What strain along [010] under uniaxial stress brings the volume per atom of ScNbPb2O6 (Pmm2) to 13.68 Å³? We accept anything within 0.01 Å³ and find it with PBEsol calculations in VASP. The list of possible settings is short: -1.6, -0.8, 0, +0.8 and +1.6 %. Nothing outside that list can be run.

We begin at 0 %, which gives 13.65 Å³. The value so far is too low. We know that stretching a crystal usually gives it more volume, so the next setting should be on the side this points to. That is +0.8 %, and it gives 13.68 Å³. That is within the tolerance, and the search stops after two runs.